Finding a crystal with a chosen ionisation energy among films with (010) faces

This search covers 9 films with (010) faces. The target is an ionisation energy of 5.6 eV, within 0.1 eV, calculated with PBE0@PBE in GPAW for one candidate at a time. Before these calculations, the structures were relaxed with r2SCAN, which is not the method used here. Values of band gap from prior calculations are available for all candidates:

| candidate | crystal structure | film | band gap (eV) |
|---|---|---|---|
| AlGaIn4N6(010) | Cm | 10.2 Å | 2.342 |
| Sr3P4(010) | Fdd2 | 12.9 Å | 2.231 |
| SnSiO4(010) | P2_12_12 | 7.4 Å | 4.209 |
| Al2SiGeO7(010) | Cm | 11.8 Å | 5.590 |
| Ta2O5(010) | Cmmm | 19.5 Å | 3.501 |
| TlAgSe(010) | Pnma | 11.5 Å | 2.220 |
| LaTaO4(010) | P2/c | 11.3 Å | 6.742 |
| CaCd2C3N6(010) | C2/m | 5.3 Å | 4.279 |
| Cd5HgS6(010) | Cm | 18.9 Å | 2.638 |

Previous calculations on films with (010) faces show a tendency for the ionisation energy to be higher when the band gap is larger, and this informs the selection.

First, Cd5HgS6(010) is calculated, giving 6.9 eV. As the value is above the target, TlAgSe(010) is tried next, having a smaller band gap (2.220 eV). It yields 5.6 eV. The crystal therefore meets the requirement, and the search stops after two runs.